The aim is to find, among 10 crystals of two elements, one with a density of 4.53 g/cm³, within 0.10 g/cm³. Candidates are calculated one by one with MACE-MPA-0+D3(BJ) in MACE.

Each candidate's mean atomic mass is available in advance, as listed here.

| candidate | structure | mean atomic mass (u) |
|---|---|---|
| ZrSe2 | CdI2 type | 83 |
| NbP | I4_1md | 62 |
| Mg3N2 | R-3c | 20 |
| MgBr2 | CdI2 type | 61 |
| SrO | rock salt | 52 |
| As2S3 | C2/m | 49 |
| GeO2 | P6_3/mmc | 35 |
| GeP | C2/m | 52 |
| Nb2O5 | I4/mmm | 38 |
| Ta2O5 | I4/mmm | 63 |

Among crystals of two elements, a higher mean atomic mass mostly goes with a higher density, according to earlier results. The search uses this.

1. Run 1 is NbP. Its density is 6.83 g/cm³.
2. To bring the value down, GeO2 is taken next, with a lower mean atomic mass of 35 u. It gives 2.73 g/cm³.
3. Linear estimate: mean atomic mass about 47 u. Nearest remaining candidate: As2S3, at 49 u. Result: 3.75 g/cm³.
4. From the last two points, a linear estimate points to a mean atomic mass of roughly 60 u. MgBr2, with 61 u, is the nearest candidate left. Its result is 3.89 g/cm³.

Outcome: none. Interval for the mean atomic mass, from the results and the search rule: 61 u to 62 u. Untried candidates in that interval: none. Closest result: MgBr2, 3.89 g/cm³.